### Matching a required minimum direct gap within a set of crystals that contain selenium

The task is to find which of 13 crystals that contain selenium has a minimum direct gap of 0.80 eV, within 0.04 eV. The minimum direct gap is calculated with PBE+D3(BJ) in GPAW, one candidate at a time. Earlier calculations give the volume per atom of every candidate. These values are collected in the following table.

| candidate | structure | volume per atom (Å³) |
|---|---|---|
| WMoSe3S | Cm | 19.104 |
| Cd4SeS3 | P3m1 | 25.777 |
| Zn3TeSeS | P3m1 | 23.246 |
| Mo4SeS7 | P3m1 | 17.540 |
| ScSbTeSe2 | R3m | 26.103 |
| Ga8Se7S | Cm | 24.199 |
| Ga3TeSe2 | Cm | 26.404 |
| Ga8SeS7 | P3m1 | 22.107 |
| Hf3SeS5 | P31m | 22.056 |
| Cd2TeSe | P3m1 | 31.306 |
| WMo3Se2S6 | Pmm2 | 17.915 |
| W4SeS7 | R3m | 17.671 |
| SbSeI | Pnma | 30.688 |

The choice is guided by what earlier results show for crystals that contain selenium: a larger volume per atom usually comes with a smaller minimum direct gap.

First we calculate Ga3TeSe2, which gives 0.59 eV. To bring the value up, we move to a smaller volume per atom and take Ga8Se7S, at 24.199 Å³. The calculation gives 0.86 eV. A straight line through the last two points meets the target at a volume per atom of about 24.689 Å³. The nearest candidate left, Cd4SeS3 with 25.777 Å³, gives 0.82 eV. Since the result is within the tolerance, the search has found its crystal.